The question is which of 9 crystals that contain niobium has a mean nearest-neighbour distance of 2.473 Å, within 0.020 Å. The mean nearest-neighbour distance is calculated with revPBE in SIESTA, one candidate at a time.

The mean atomic mass of each candidate, known in advance, is listed here.

| candidate | mean atomic mass (u) |
|---|---|
| TaNbC2 (P4/mmm) | 74.47 |
| Zr3NbO8 (R-3m) | 41.21 |
| Zr2HfTiNb2N6 (Amm2) | 56.55 |
| NbWMo3 (Fmm2) | 112.92 |
| KNbO3 (cubic perovskite) | 36.00 |
| TaNbSe5 (I4mm) | 95.53 |
| LiNbO3 (R-3) | 29.57 |
| Ta3Nb2C5 (R3m) | 78.87 |
| NbN (zinc blende) | 53.46 |

What helps in picking candidates is that, for crystals that contain niobium, earlier results mostly pair a higher mean atomic mass with a larger mean nearest-neighbour distance. For Zr2HfTiNb2N6, the first one tried, the mean nearest-neighbour distance is 2.207 Å. Too low. A higher mean atomic mass should help, so TaNbSe5 is next, with a mean atomic mass of 95.53 u, and it gives 2.470 Å. So this crystal is the one, found after two runs.